## Which pressure gives Sr2HfTiO6 (P4/mmm) the wanted change in volume per atom

Calculations with PBEsol in VASP 6.6.1 serve to determine the pressure at which Sr2HfTiO6 (P4/mmm) reaches a change in volume per atom of −3.048 %, within 0.200 %. The accessible settings are limited to 3, 6, 9 and 12 GPa, and no intermediate values can be run.

The search starts at 12 GPa, which gives −5.708 %. Because the opening run used the extreme setting and fell short of the target, the remaining options all lie on one side of it. Next in line is 9 GPa, with a result of −4.437 %.

A straight line through the last two runs reaches the target at about 5.7 GPa. The nearest available setting is 6 GPa, which gives −3.072 %. Here the result falls within the tolerance, which concludes the search.